Search of crystals of two elements for a specified value of density

Among 11 crystals of two elements, which one has a density of 3.095 g/cm³, to within 0.300 g/cm³? Candidates are calculated one after the other with SCAN in GPAW. Each candidate is listed below together with its mean atomic mass, which is already known.

```
candidate    structure  mean atomic mass (u)
ScCd         CsCl type                  78.7
Si3C             P-4m2                  24.1
InTe         rock salt                 121.2
GaRu         CsCl type                  85.4
Li3Sb         P6_3/mmc                  35.6
CuI        zinc blende                  95.2
PtBi         CsCl type                 202.0
AlGa         CsCl type                  48.4
FeCo         CsCl type                  57.4
TaSe4           P4/mcc                  99.4
Si3Ge            P-4m2                  39.2
```

In earlier results for crystals of two elements, those with a higher mean atomic mass have mostly shown a higher density. The search makes use of this relation when selecting candidates. The first candidate is InTe, whose density comes out as 6.797 g/cm³. Since the result exceeds the target, the next candidate should have a lower mean atomic mass. ScCd, at 78.7 u, is selected and yields 6.085 g/cm³. The target has been exceeded, which calls for a lower mean atomic mass. The next candidate is Si3Ge, with 39.2 u, and the result is 3.154 g/cm³. This is the crystal that was sought, and the search concludes here.